Crystals that contain lead screened for a given Fermi velocity

The Fermi velocity was to come to 2.94 ×10⁵ m/s, within 0.30 ×10⁵ m/s, for one of 12 crystals that contain lead. The candidates were calculated singly with PBEsol in GPAW. Relaxation of the structures had been done with PBE, ahead of the calculations listed here.

The table below lists the known mean atomic mass of each candidate.

| candidate | structure | mean atomic mass (u) |
|---|---|---|
| Mn2PbSb | P-6m2 | 109.71 |
| AgPb | CsCl type | 157.53 |
| MgPb3 | P-6m2 | 161.48 |
| Fe3Pb | Fm-3m | 93.68 |
| CoAg2Pb | Heusler | 120.47 |
| PbBi | P4/mmm | 208.09 |
| SiGe2Pb | R3m | 95.14 |
| GePb | zinc blende | 139.91 |
| GePb | I-4m2 | 139.91 |
| FeCoAgPb | F-43m | 107.46 |
| GeSnPb2 | P3m1 | 151.44 |
| PdPtPbSb | P3m1 | 157.62 |

Among crystals that contain lead, earlier results had shown that the Fermi velocity was mostly higher where the mean atomic mass was higher. The candidates were picked with this in mind.

1. For SiGe2Pb, the first candidate, the Fermi velocity came out as 6.11 ×10⁵ m/s.
2. The value was above the target. A lower mean atomic mass was needed, and Fe3Pb, at 93.68 u, gave 3.03 ×10⁵ m/s.

Its result matched 2.94 ×10⁵ m/s within the tolerance, which made it the crystal looked for.